At which pressure does the density of MoSi2 (I4/mmm) come to 6.30 g/cm³, within 0.02 g/cm³? The question was answered with LAK calculations carried out in VASP. Runs are available at 0, 3, 6 and 12 GPa and at no other settings, which means the setting in question can only be one of these.

Starting at 0 GPa, the calculation gives 6.22 g/cm³. It is known that pressure raises the density. With the current value too low, this pointed the search toward 3 GPa, and the run there gave 6.30 g/cm³. This satisfies the tolerance, and the search is complete.